Band gap as a selection criterion for crystals that contain nitrogen

Which of 11 crystals that contain nitrogen has a band gap of 0.6 eV, within 0.1 eV? The band gap is calculated for one candidate at a time with vdW-DF in SIESTA 5.4.2. Before these calculations, the structures were relaxed with rev-vdW-DF2.

Each candidate's mean atomic mass, known beforehand, is given in the table below.

```
candidate  structure  mean atomic mass (u)
AlB2N3          Cmcm                    15
BN          P6_3/mmc                    12
AlIn3B2N6       Amm2                    40
B3SbN4          Pmm2                    26
AlGa3B2N6       Amm2                    28
Sc3AlB2N6       Amm2                    22
AlB3N4          Pmm2                    14
K4NCl          P-6m2                    34
Li4NCl         P-6m2                    13
B3PN2          P-6m2                    15
AlB2As3N6       Amm2                    30
```

The choice is guided by earlier results for crystals that contain nitrogen, in which a higher mean atomic mass is mostly accompanied by a smaller band gap. AlIn3B2N6 is taken first. Its band gap is 0.2 eV. The result falls short of the target. The next candidate is therefore K4NCl, whose mean atomic mass is lower at 34 u, and it yields 0.0 eV. Contrary to the rule of thumb, K4NCl lies further from the target, which shows that the mean atomic mass is not all that counts. With the result below the target, AlB2As3N6 follows, having a mean atomic mass of 30 u, which is lower. Its result is 0.0 eV. The value lies below the target, so B3SbN4, whose mean atomic mass of 26 u is lower, is calculated next, giving 0.0 eV. With the result below the target, Sc3AlB2N6 follows, having a mean atomic mass of 22 u, which is lower. Its result is 0.5 eV. The result falls within the tolerance of the target, so this is the crystal being sought.